Our target is a band gap of 1.684 eV, within 0.020 eV, among 11 crystals of two elements. The band gap is calculated one crystal at a time with B3LYP in PySCF. For the structures, we relied on a prior relaxation with rev-vdW-DF2. We start from the known mean atomic mass of each candidate:

| candidate | mean atomic mass (u) |
|---|---|
| WSe2 (P6_3/mmc) | 113.9 |
| MoTe2 (P6_3/mmc) | 117.0 |
| PbS (rock salt) | 119.6 |
| PbTe (rock salt) | 167.4 |
| MoS2 (P6_3/mmc) | 53.4 |
| WTe2 (P6_3/mmc) | 146.3 |
| GeS (Pnma) | 52.3 |
| PbSe (rock salt) | 143.1 |
| PdBr2 (C2/c) | 88.7 |
| WS2 (P6_3/mmc) | 82.7 |
| MoSe2 (P6_3/mmc) | 84.6 |

Among crystals of two elements, a higher mean atomic mass mostly goes with a smaller band gap, according to earlier results. That helps us pick the next candidate.

The first candidate, PbSe, comes out at 1.474 eV. Too low, so we move to a lower mean atomic mass and try WSe2 (113.9 u), which gives 1.940 eV. Going by a straight line through the last two points, a mean atomic mass of about 129.9 u should hit the target. The nearest candidate left is PbS (119.6 u), giving 1.568 eV. Below the target, so we choose MoTe2, whose mean atomic mass of 117.0 u is lower, and obtain 1.671 eV. Close enough to 1.684 eV. This crystal is the one we were after.